The question is at which share of Se replaced by Te the lattice parameter a of Ta2Se3S (P3m1) reaches 3.5366 Å, within 0.0070 Å. I answered it with PBE+D3(BJ) calculations in GPAW. We can only run the calculations at 0, 33.3, 66.7 and 100 %.

The first setting is 66.7 %. The result is 3.5011 Å. Since the result is too low and a single run shows no direction, I ran 0 % next. It gives 3.4075 Å.

From a straight line through the last two points, the target falls at about 92 %. At 100 %, the nearest setting, the result is 3.5393 Å. That is within the tolerance of the target, so the search ends here.